### Search among films that contain sulfur for a set work function

There are 10 films that contain sulfur. We need one with a work function of 3.03 eV within 0.09 eV. Each candidate is run separately with r2SCAN in VASP. Earlier calculations give the mean nearest-neighbour distance of each candidate:

```
candidate       crystal structure   film  mean nearest-neighbour distance (Å)
OsS2(100)                    Pnnm  9.0 Å                                2.223
ThS(110)                rock salt  8.0 Å                                2.822
Zr2CS(11-20)             P6_3/mmc  5.1 Å                                2.330
NbS(11-20)                WC type  6.5 Å                                2.460
PtS(101)                 P4_2/mmc  6.0 Å                                2.277
NaCu4S4(11-20)              P-3m1  5.6 Å                                2.231
Nb2CS(11-20)             P6_3/mmc  6.5 Å                                2.235
CrCuS2(11-20)                 R3m  5.2 Å                                2.245
CuS2(001)                    Pa-3  5.7 Å                                2.152
TiMo2S4(010)                 C2/m  4.7 Å                                2.339
```

Guide for the choice: among films that contain sulfur, a larger mean nearest-neighbour distance has mostly come with a smaller work function in earlier results.

The first run is on NaCu4S4(11-20). It gives 4.80 eV. Too high. Next is a crystal with a larger mean nearest-neighbour distance: ThS(110), at 2.822 Å. It gives 3.07 eV. This crystal fits the target 3.03 eV. The search ends here, after two runs.